On finding a specified mean nearest-neighbour distance among crystals with the half-Heusler structure

This section searches 13 crystals with the half-Heusler structure for a mean nearest-neighbour distance of 2.6961 Å within 0.0200 Å, calculating one candidate at a time with SevenNet-0 in SevenNet 0.13.0.

For all candidates the mean atomic mass is available in advance. It is listed below.

```
candidate,mean atomic mass (u)
AgHgO,108.15
KInRh,85.61
KInCu,72.49
TiAlCu,46.13
HfAgSn,135.02
ZrNiSn,89.54
TiNiSb,76.11
HfZnSb,121.88
ZrPtGe,119.64
MnNiAs,62.85
ZrCoAs,75.03
PtReSb,167.68
AlCuRh,64.48
```

Earlier results for crystals with the half-Heusler structure show that those with a higher mean atomic mass mostly have a larger mean nearest-neighbour distance. This guides the choice of the next candidate.

1. The first candidate is HfZnSb, whose mean nearest-neighbour distance comes out as 2.8822 Å.
2. The value lies above the target. Choosing a lower mean atomic mass, the next candidate is ZrNiSn at 89.54 u, giving 2.6679 Å.
3. The value lies below the target. Choosing a higher mean atomic mass, the next candidate is AgHgO at 108.15 u, giving 2.5476 Å.
4. Contrary to expectation, the calculation for AgHgO moves the result away from the target. The mean atomic mass is therefore not decisive by itself. The search is continued. Being below the target, the result points to a crystal with a higher mean atomic mass. For ZrPtGe, with 119.64 u, the calculation gives 2.6892 Å.

This is the crystal that was looked for, and the search stops here.